**Finding the biaxial strain in the (001) plane at which PtS (P4_2/mmc) reaches a target density**

At which biaxial strain in the (001) plane does the density of PtS (P4_2/mmc) come to 9.93 g/cm³, within 0.02 g/cm³? This is determined with r2SCAN in GPAW 26.7.0. The accessible settings are limited to -1.5, -0.75, 0, +0.75 and +1.5 %.

The calculation at +0.75 % comes first and gives 10.02 g/cm³. The result is too high. It is known that stretching a crystal usually lowers its density, which points to +1.5 %. The run at +1.5 % gives 9.93 g/cm³. This is within tolerance of the target, and the search ends.